Target: a density of 5.668 g/cm³ (tolerance 0.030 g/cm³) for CsPbHCO3 (P-6m2), adjusted through the pressure. Method: PET-OMat-S, UPET. Within this data set, the setting takes the values 0, 1.5, 3 and 4.5 GPa only.

The search starts at 0 GPa, with a result of 5.133 g/cm³. The value obtained so far is too low, and pressure raises the density. The search therefore moved to 1.5 GPa, where the result is 5.347 g/cm³. The previous change moved the value toward the target without reaching it. Continuing in the same direction, the run at 3 GPa gives 5.531 g/cm³. A straight line through the last two runs reaches the target at about 4.1 GPa. The nearest available setting is 4.5 GPa, which gives 5.679 g/cm³. The deviation from the target of 5.668 g/cm³ is within the tolerance, and the search ends after four runs.